**Screening crystals that contain hafnium for a target bulk modulus**

Which of 11 crystals that contain hafnium has a bulk modulus of 158.22 GPa, within 5.00 GPa? To answer this, the bulk modulus of one candidate after another is calculated with PET-OMat-S in UPET.

The table below gives the formation energy of each candidate, taken from earlier calculations.

```
candidate      structure  formation energy (eV/atom)
Hf2RuN3           I4/mmm                       -1.14
ZrHf4Ta5Si6           P3                       -0.61
HfTi4C2N3            R3m                       -1.43
Zr2Hf2VN5           R-3m                       -1.65
ZrHf4C5           I4/mmm                       -0.99
HfTiNi2Sn2        Pmn2_1                       -0.58
Hf8Al3Ge            P422                       -0.37
Hf3TiSi8            C222                       -0.47
HfAl2        cubic Laves                       -0.44
Hf2NiPtSn2           R3m                       -0.79
HfNiPd2Si4            Pm                       -0.41
```

Previous work on crystals that contain hafnium indicates that a higher formation energy usually accompanies a lower bulk modulus. This relation helps decide which candidate to try next.

Starting with Hf2RuN3, we obtain 245.00 GPa. Since the last result is too high, HfAl2 is chosen next for its higher formation energy of -0.44 eV/atom. The calculation gives 119.37 GPa. A straight line through the last two results puts the target at a formation energy of about -0.66 eV/atom. Of the crystals left, ZrHf4Ta5Si6 comes nearest (-0.61 eV/atom), and it gives 155.58 GPa. This crystal is therefore the one that was looked for, and the search ends here.